Using PET-MAD-S 1.6 in UPET, I searched 11 crystals of space group P3m1 for an elastic constant C11 of 60 GPa, within 10 GPa, one calculation at a time. Earlier calculations already give the volume per atom of each candidate, and I have collected them in the table below.

\begin{tabular}{lr}
\hline
candidate & volume per atom (Å³) \\
\hline
Al3Ga3AsN5 & 12.382 \\
VGe2B & 15.149 \\
Al5GeSn2 & 22.377 \\
Ga4SbAs2P & 23.605 \\
Ta2Nb3VN6 & 10.495 \\
Zn3Cd3Te5Se & 30.779 \\
AlB2AsP2 & 15.098 \\
Cd2HgTe2Se & 33.273 \\
CuAgIrRu & 14.242 \\
B3AsPN & 10.456 \\
Si6Ge9Sn & 22.446 \\
\hline
\end{tabular}

For crystals of space group P3m1, earlier results show a clear tendency: a larger volume per atom mostly comes with a lower elastic constant C11. I let this guide the choice.

First up is Al5GeSn2, with an elastic constant C11 of 73 GPa.

That is too high, so next comes a crystal with a larger volume per atom: Ga4SbAs2P, with 23.605 Å³. It gives 118 GPa.

With Ga4SbAs2P, the value went the wrong way despite the rule of thumb. Clearly the volume per atom is not the whole story, and the search continues. Since the value is too high, I chose Zn3Cd3Te5Se, with a volume per atom of 30.779 Å³, which is larger. The result is 65 GPa.

That value is what I was looking for, so the search ends with this crystal.